Calculations with MACE-MPA-0 in MACE 0.3.16 determine at which thickness of a film with (11-20) faces the mean nearest-neighbour distance of ZnCuO2 (P3m1) comes to 1.9246 Å within 0.0007 Å. The available settings are limited to 4.8, 6.4, 8 and 9.6 Å.

A first run at 6.4 Å gives a value of 1.9090 Å.

The value falls short of the target. To find the direction, we run a second calculation at 8 Å, which gives 1.9246 Å.

This satisfies the tolerance, and the search concludes.